In this example, runs with GLLB-SC in GPAW are made at different settings of biaxial strain in the (010) plane until the band gap of Zr2Br5Cl3 (P1) lies within 0.009 eV of 4.669 eV. Before these calculations, the structures had been relaxed with a different method, PBE+D3(BJ). Runs can be carried out at -2.4, -1.2, 0, +1.2 and +2.4 %, and at no other setting.

At 0 %, the starting point, the result is 4.756 eV. The value is above the target. Since a single point gives no direction, a second run follows at -2.4 %. It gives 4.653 eV. With the target enclosed by the runs at -2.4 % and 0 %, we run at -1.2 %, which lies between them, and obtain 4.699 eV. Neither -2.4 % nor -1.2 % gives a result within the tolerance, although these neighbouring settings bracket the target of 4.669 eV. Of the two, -2.4 % is closer, with 4.653 eV. Interpolating linearly between them gives about -2.0 % for the target.